One candidate at a time, MACE-MPA-0 calculations in MACE give the maximum zone-centre phonon frequency without LO shift of 16 crystals that contain iron, until one reaches 560 cm⁻¹ within 20 cm⁻¹. The mean nearest-neighbour distance of each candidate is known from earlier calculations:

```
candidate,structure,mean nearest-neighbour distance (Å)
FeNi4Au2,R-3m,2.56
MnFeNi2,C2/m,2.51
Fe2PtPb,F-43m,2.77
FeCo4,I4/mmm,2.47
VFeB8,P2/m,1.80
La3Al2FeO9,P4/mmm,2.07
FePtB,Cm,2.07
FeAg,P4/mmm,2.72
ZnFe6Ge,P2/m,2.49
MnFe2Ni6Pd3,Pm,2.53
MnFe4Co3,P4/mmm,2.47
SrCdFeBi,I4/mmm,2.99
Hf2FeCuO6,R3,2.06
FeIrBi2O6,P4mm,2.07
Fe2SiGe,P-6m2,2.39
InFeBi2O6,R3,2.13
```

For crystals that contain iron, earlier results show that a larger mean nearest-neighbour distance mostly goes with a lower maximum zone-centre phonon frequency without LO shift, and the choice of candidates follows this.

The maximum zone-centre phonon frequency without LO shift of VFeB8, the first candidate, comes out as 885 cm⁻¹. The result is too high. Next is Fe2SiGe, whose mean nearest-neighbour distance is larger (2.39 Å), giving 370 cm⁻¹. Linear estimation from the last two results suggests a mean nearest-neighbour distance near 2.17 Å. Among the remaining crystals, InFeBi2O6 with 2.13 Å is closest and gives 576 cm⁻¹. This crystal satisfies the target within tolerance and is the one sought.